To find the biaxial strain in the (001) plane that gives GeO2 (rutile) a strain normal to the plane of -0.63 % within 0.10 %, I ran PBEsol calculations in GPAW 26.7.0. We can only run the calculations at -2, -1, +1 and +2 %.

The first setting is -1 %. The result is 0.66 %. The value so far is too high. Since a crystal that is stretched in a plane usually gets thinner across it, the next run was +1 %, which gave -0.60 %. This lies within the tolerance of the target, which ends the search.